Using VASP with r2SCAN, we search for the biaxial strain in the (0001) plane that brings the minimum direct gap of ScAl2BiO6 (R3) to 3.39 eV within 0.01 eV. Only the settings 0, +1, +2 and +3 % are admissible for the calculations.

A first calculation at 0 % returns 3.53 eV.

The first run used a setting at one end of the available range and gave a value above the target, so only settings on one side remain. The next run, at +2 %, gives 3.38 eV.

The result is close enough to the target of 3.39 eV, so no further runs are needed.

Linear interpolation places exactly 3.39 eV at roughly +1.87 %.